This search varies the biaxial strain in its plane for AlN (single layer) until its minimum optical phonon frequency comes within 1.00 cm⁻¹ of 395.95 cm⁻¹. Each run uses PBE in SIESTA 5.4.2. Runs are possible only at -1.6, -0.8, 0, +0.8 and +1.6 %.

A run at 0 % opens the search with 386.96 cm⁻¹. That is too low. One run does not show which way to go, so a second run follows at +0.8 %. It gives 392.98 cm⁻¹. The change points the right way but falls short. We continue to +1.6 % and get 397.76 cm⁻¹. The target, 395.95 cm⁻¹, falls between two neighbouring settings, +0.8 % and +1.6 %. Neither result lies within the tolerance, so no setting fits. +1.6 % comes nearest with 397.76 cm⁻¹. By linear interpolation, the target corresponds to about +1.30 %.